The aim was a mean nearest-neighbour distance of 2.0583 Å for La2Ti2O7 (Fd-3m), to within 0.0005 Å, by adjusting the biaxial strain in the (110) plane. The calculations used PET-MAD-S 1.6+D3(BJ) in UPET. Please keep in mind that only 0, +1, +2 and +3 % can be computed. Intermediate settings are not accessible.

At +1 %, the calculation gives 2.0615 Å. Because stretching a crystal usually moves its atoms apart, and the current value is too high, the appropriate next step is 0 %. The run there gives 2.0582 Å. With the result inside the tolerance, the search stops at this point. For reference, interpolation between the calculated points puts the exact value of 2.0583 Å at roughly +0.03 %.